The question is which biaxial strain in the (001) plane brings the volume per atom of ZrCuHg2 (F-43m) to 18.443 Å³, within 0.010 Å³. Calculations with PBEsol in Quantum ESPRESSO answer it. The available settings are 0, +1, +2 and +3 %. No others can be run.

Starting at 0 % yields 18.192 Å³.

So far the result is too low. Since stretching a crystal usually gives it more volume, the next setting is +2 %. It gave 18.333 Å³.

The linear estimate from the last two runs is about +3.6 %. The closest setting on offer is +3 %. The result is 18.445 Å³.

This is within the tolerance. The search ends.

All runs appear below in the order in which they were made.

```
strain (%)  volume per atom (Å³)
0                         18.192
2                         18.333
3                         18.445
```